This entry records a search for the pressure that brings the density of Hf2WSiO8 (Pm) to 8.941 g/cm³, with a tolerance of 0.008 g/cm³. Each run uses r2SCAN in VASP. Results can only be obtained for 0, 1.5, 3 and 4.5 GPa.

Starting at 0 GPa, the result is 8.794 g/cm³. At this stage the result is too low. It is known that pressure raises the density, so the search moved to 3 GPa, which gave 8.895 g/cm³.

A linear estimate from the last two runs puts the target at roughly 4.4 GPa. The closest setting available is 4.5 GPa, and it gives 8.945 g/cm³. As this is within the tolerance around the target, the search ends.

Below is the full set of runs, listed in the order performed.

\begin{tabular}{lr}
\hline
pressure (GPa) & density (g/cm³) \\
\hline
0 & 8.794 \\
3 & 8.895 \\
4.5 & 8.945 \\
\hline
\end{tabular}